Setting the minimum direct gap of PbZrO3 (P4mm) by varying the biaxial strain in the (001) plane

Calculations with HSE06@PBE in GPAW 26.7.0 are used to find the biaxial strain in the (001) plane at which PbZrO3 (P4mm) has a minimum direct gap of 3.59 eV, to within 0.02 eV. The crystal structures had been relaxed beforehand with PBEsol. Calculations are available for -2, -1, 0, +1 and +2 % only.

At 0 %, the first run yields 3.68 eV.

With the value too high and only one run available, the direction is unknown. A second run is therefore made at +1 %, giving 3.59 eV. With this, the tolerance is satisfied. In total, two runs were made.